Our task is to find the strain along [0001] under uniaxial stress that brings the uniaxial stress of Ti2NbN3 (P-3m1) to 2.14 GPa, within 0.50 GPa. Each trial is a calculation with BLYP, run in VASP. The choice is restricted. Runs are possible at -1.5, -0.75, +0.75 and +1.5 %, and not at values in between.

At -1.5 %, the starting point, the value comes out as -4.86 GPa. Here the result is too low. Since more stretching needs more tensile stress, we can tell where to look rather than guess. The next run uses +0.75 %, and it yields 2.38 GPa. This meets the target of 2.14 GPa within the tolerance. The search took two runs.